We search 13 silicon-doped crystals for a gap between filled and empty levels of 1.122 eV, within 0.200 eV, calculating one candidate after another with LDA as implemented in GPAW 26.7.0. Each candidate's distance to the site's neighbours has been calculated before, and the values are gathered here.

```
candidate,crystal structure,defect,mean distance to neighbours (Å)
Ga4As3P,P-43m,"Si-doped, cell of 32 atoms",2.3780
AlBN2,–,"Si-doped, sheet, cell of 32 atoms",1.7365
ScAlN2,R3m,"Si-doped, cell of 28 atoms",2.4219
Al4GaP5,I-4,"Si-doped, cell of 30 atoms",2.4024
AlP,zinc blende,"Si-doped, cell of 32 atoms",2.4019
AlBAs2,R3m,"Si-doped, cell of 28 atoms",1.9855
Ge3N4,P31c,"Si-doped, cell of 28 atoms",2.2955
BAs,P6_3/mmc,"Si-doped, cell of 48 atoms",1.9269
CaF2,fluorite,"Si-doped, cell of 24 atoms",2.3549
GeC7,P-43m,"Si-doped, cell of 64 atoms",1.7509
AlCuSe2,I-42d,"Si-doped, cell of 32 atoms",2.4413
C,diamond,"Si-doped, cell of 54 atoms",1.7165
BN,–,"Si-doped, sheet, cell of 32 atoms",1.7052
```

Earlier work on silicon-doped crystals suggests a helpful rule for them: where the distance to the site's neighbours is larger, the gap between filled and empty levels is mostly smaller. This guides the choice.

First up is Si-doped AlP, which gives 0.000 eV. Since the result is below the target, the next candidate should have a smaller distance to the site's neighbours. We pick Si-doped Ge3N4 (2.2955 Å), which gives 0.231 eV. The last two results, joined by a straight line, suggest a distance to the site's neighbours of about 1.8851 Å. The closest remaining match is Si-doped BAs, with 1.9269 Å, giving 0.000 eV. Contrary to expectation, Si-doped BAs takes us further from the target. The distance to the site's neighbours is evidently not the whole story, and the search continues. Since the result is below the target, the next candidate should have a smaller distance to the site's neighbours. We pick Si-doped BN (1.7052 Å), which gives 1.122 eV. That makes it the crystal the search was after, and it ends after four runs.